Lattice parameter b of ZnCd4HgS6 (Cm) as a function of pressure

Sought: the pressure that gives ZnCd4HgS6 (Cm) a lattice parameter b of 4.08 Å, within 0.01 Å. All runs were made with PBE in VASP. No settings other than 0, 1, 2, 3 and 4 GPa were considered in the calculations.

A first run is made at 0 GPa. It gives 4.14 Å. The next run used 2 GPa, which gave 4.09 Å. This setting was chosen on the side indicated by physics, since pressure usually shortens the lattice parameters and the preceding value was too high. The target 4.08 Å is thereby reached within the tolerance, and no further runs were made.